## Finding a chosen elastic constant C11 among crystals of space group P4/mmm

The target is an elastic constant C11 of 272 GPa, within 8 GPa. There are 10 crystals of space group P4/mmm to choose from. Candidates are calculated one by one, using PET-OMat-S in UPET 0.3.1. The volume per atom of every candidate is known from earlier calculations. Here they are.

| candidate | volume per atom (Å³) |
|---|---|
| Cs2ZnPbBr6 | 37.763 |
| MgTiPt2 | 15.852 |
| Fe5Pd3Rh2 | 13.583 |
| Ta4Co4NiRu | 14.024 |
| TiTaNb2N4 | 10.682 |
| GaAuRe2 | 15.309 |
| LaHfN2 | 14.991 |
| CsLaSn2S6 | 25.901 |
| Al3Cu2Ir | 13.424 |
| NbZn2Fe | 14.648 |

Among crystals of space group P4/mmm, a larger volume per atom mostly goes with a lower elastic constant C11. Earlier results show this. We use it to pick the next candidate.

1. The search begins with LaHfN2. The elastic constant C11 is 283 GPa.
2. That is too high. So the next crystal should have a larger volume per atom. The choice is MgTiPt2, with a volume per atom of 15.852 Å³. It gives 160 GPa.
3. Too low. The next candidate needs a smaller volume per atom. That is GaAuRe2, at 15.309 Å³. Its result is 273 GPa.

This crystal meets the target of 272 GPa. The search is complete.